**Finding a crystal of the desired formation energy among crystals of space group R32**

Among 11 crystals of space group R32, one was sought whose formation energy came to −3.304 eV/atom, to within 0.100 eV/atom. The candidates were calculated one by one with PBE, using SIESTA 5.4.2. The table below lists the mean atomic mass of the candidates, which was known before the search began.

```json
[
  {"candidate": "Ta3Nb3Sn2", "mean atomic mass (u)": 132},
  {"candidate": "LaLu2YO6", "mean atomic mass (u)": 67},
  {"candidate": "Mg5Pb", "mean atomic mass (u)": 55},
  {"candidate": "Zn5Pb", "mean atomic mass (u)": 89},
  {"candidate": "Ta3Nb3Ge2", "mean atomic mass (u)": 121},
  {"candidate": "Ta3P2C", "mean atomic mass (u)": 103},
  {"candidate": "TaInO3", "mean atomic mass (u)": 69},
  {"candidate": "Ta3Nb3Si2", "mean atomic mass (u)": 110},
  {"candidate": "ScAlO3", "mean atomic mass (u)": 24},
  {"candidate": "Ta3Nb3Pb2", "mean atomic mass (u)": 154},
  {"candidate": "BaHfAl2O6", "mean atomic mass (u)": 47}
]
```

For crystals of space group R32, earlier work had found that the formation energy tended to be higher when the mean atomic mass was higher. This served as a guide in choosing candidates.

The first candidate was Ta3Nb3Sn2, whose formation energy came out at −0.078 eV/atom. Since the result was too high, the search moved to Mg5Pb, a crystal with a lower mean atomic mass of 55 u. Its value was −0.025 eV/atom. The calculation for Mg5Pb went against the rule of thumb and led away from the target. Evidently more than the mean atomic mass mattered. The search went on. Since the result was too high, the search moved to ScAlO3, a crystal with a lower mean atomic mass of 24 u. Its value was −3.323 eV/atom. This crystal was therefore the one sought, and the search ended after three runs.